Finding a crystal with the wanted density among crystals of space group I-42m that contain sulfur

The aim is to find, among 9 crystals of space group I-42m that contain sulfur, one whose density is 4.94 g/cm³ to within 0.08 g/cm³. Each candidate is calculated in turn with SevenNet-l3i5, using SevenNet.

We already have the mean atomic mass for all candidates, as listed below.

| candidate | mean atomic mass (u) |
|---|---|
| Cu3SbS4 | 55.08 |
| Zn4TeSe2S | 72.39 |
| Hg4TeS3 | 128.27 |
| Al4CSN2 | 22.50 |
| SrFePb2S6 | 75.02 |
| KNa2SbS4 | 41.88 |
| BaAg2GeS4 | 69.24 |
| HfSn3S8 | 65.92 |
| SrCdPb2S6 | 80.68 |

For crystals of space group I-42m that contain sulfur, earlier calculations suggest that the mean atomic mass and the density tend to rise together: a higher mean atomic mass mostly means a higher density. That guides which candidate to try.

1. The first candidate is Cu3SbS4, and its density comes out as 4.61 g/cm³.
2. That is too low, so a crystal with a higher mean atomic mass is next: HfSn3S8, whose mean atomic mass is 65.92 u. It gives 4.92 g/cm³.

This is the crystal we were looking for, so the search stops here.